Search over share of S replaced by P for Zn2CdSeS2 (Cm). Target lattice parameter a: 15.00 Å ± 0.01 Å. Method PBE, program VASP. Runs are possible only at 0, 8.33, 12.5 and 25 %.

The starting run, at 12.5 %, yields 15.11 Å.

Result too high, direction unknown. At 8.33 %: 15.07 Å.

Drawing a line through the last two results gives about 1.0 %. At 0 % the result is 15.00 Å.

The target is met within tolerance after three runs. No further runs.